The task here is to pick out, from 15 crystals that contain cadmium, one with an effective electron mass of 0.78 mₑ to within 0.03 mₑ. The effective electron mass is calculated one crystal after another, using optB88-vdW in CP2K.

Here is the band gap for each candidate, taken from earlier calculations.

| candidate | band gap (eV) |
|---|---|
| CsCdCl3 (cubic perovskite) | 1.68 |
| Cd3Br3ClF2 (Fmm2) | 1.96 |
| Na2Cd3Te4 (P-43m) | 0.76 |
| Y2CdS4 (spinel) | 1.11 |
| CdGe2Br6 (P-3m1) | 2.20 |
| Zn3CdTe4 (P3m1) | 0.67 |
| AlCd2AgSe4 (I-42m) | 0.70 |
| Cd3PbS4 (R3m) | 1.18 |
| Ca2CdSnF8 (P4mm) | 2.51 |
| Zn3CdSeS3 (P3m1) | 1.16 |
| CdGeSn2O4 (Cm) | 0.73 |
| Zn3Cd3Se5S (P3m1) | 0.58 |
| Cd3Br2Cl2F2 (Fmmm) | 2.05 |
| In2CdS4 (spinel) | 0.86 |
| Ga2CdS4 (spinel) | 1.00 |

Guide for the choice: in earlier results for crystals that contain cadmium, those with a larger band gap mostly also have a larger effective electron mass.

The first run is for Ga2CdS4: 0.09 mₑ. The result is below the target, so the next candidate should have a larger band gap. Ca2CdSnF8 has 2.51 eV and comes out at 0.79 mₑ. That matches the target of 0.78 mₑ, and the search is done after two runs.